Which of 17 crystals that contain calcium has a formation energy of -0.8777 eV/atom, within 0.1000 eV/atom? I calculate the formation energy with r2SCAN in VASP, one candidate at a time.

From earlier calculations I already know the mean nearest-neighbour distance of every candidate:

| candidate | structure | mean nearest-neighbour distance (Å) |
|---|---|---|
| Ca2Cu | Pnma | 3.0347 |
| CaZr2PbO6 | P4/mmm | 2.2287 |
| BaCaZrTiO6 | P4mm | 2.0934 |
| CaCdPt2 | Heusler | 2.9043 |
| Ca2Mg4Se3S3 | P2/m | 2.7165 |
| SrCaGaSbO6 | I-4 | 2.0835 |
| CaMoN2 | P6_3/mmc | 2.2034 |
| CaLi2Ta2O7 | I4/mmm | 2.0257 |
| SrCaNb2O6 | Imm2 | 2.1171 |
| CaMg2S3 | P-3m1 | 2.6541 |
| CaMg2Sb2 | P-3m1 | 2.9336 |
| CaNi4O8 | R-3m | 1.9235 |
| Ca2RuBiO6 | Fm-3m | 2.1639 |
| CaCu2Sn2 | P4/nmm | 2.7342 |
| CaPdS2O | Cmcm | 2.1948 |
| CaZn3O4 | Pmm2 | 2.0078 |
| Ca6AuSiN2 | Fm-3m | 2.6032 |

In earlier results for crystals that contain calcium, the mean nearest-neighbour distance and the formation energy mostly rise together: a larger mean nearest-neighbour distance usually means a higher formation energy. I let this guide the search.

1. My first calculation is for CaZn3O4, which gives -1.9678 eV/atom.
2. This is too low, so I take a crystal with a larger mean nearest-neighbour distance next: CaZr2PbO6, whose mean nearest-neighbour distance is 2.2287 Å. It gives -3.0850 eV/atom.
3. The rule of thumb fails for CaZr2PbO6, whose result moved away from the target. Clearly mean nearest-neighbour distance does not decide everything. I continue. I need a higher value, so I go to a crystal with a larger mean nearest-neighbour distance. For Ca2Cu, with 3.0347 Å, I get -0.0213 eV/atom.
4. A straight line through the last two results puts the target at a mean nearest-neighbour distance of about 2.8094 Å. Of the candidates left, CaCu2Sn2 comes nearest (2.7342 Å), and it gives -0.3084 eV/atom.
5. This is too high, so I take a crystal with a smaller mean nearest-neighbour distance next: Ca6AuSiN2, whose mean nearest-neighbour distance is 2.6032 Å. It gives -0.8263 eV/atom.

With this result I have found the crystal I was looking for.